## Share of Ti replaced by Hf needed for the target volume per atom of Ti3VO8 (Cm)

We look for the share of Ti replaced by Hf at which Ti3VO8 (Cm) has a volume per atom of 13.88 Å³, within 0.09 Å³. All runs use PET-OMat-S+D3(BJ) in UPET. The available settings are limited to 0, 33.3, 66.7 and 100 %.

The first result, at 0 %, is 12.00 Å³. Result of the first run: too low, at the end of the range of settings. The search therefore continues on the one remaining side, with 66.7 %, which gives 13.28 Å³. A straight line through the last two runs reaches the target at about 98 %. The nearest available setting, 100 %, gives 13.89 Å³. The target, 13.88 Å³, is met within tolerance. Search complete.